The question here concerns K2BrCl (P4/mmm): for what pressure is its band gap equal to 4.863 eV, within 0.030 eV? I address it with PBE, as implemented in Elk. The available data are limited to the settings 0, 1.5, 3 and 4.5 GPa.

The first run, at 0 GPa, gives 4.625 eV. I began at one end of the range of settings, and the result there was too low. All remaining candidates lie on the opposite side, so the second run uses 3 GPa. It gives 5.050 eV.

From the last two runs, a linear estimate puts the target at roughly 1.7 GPa. At 1.5 GPa, the nearest available setting, the result is 4.862 eV. The result falls within the tolerance, and three runs were enough to reach it.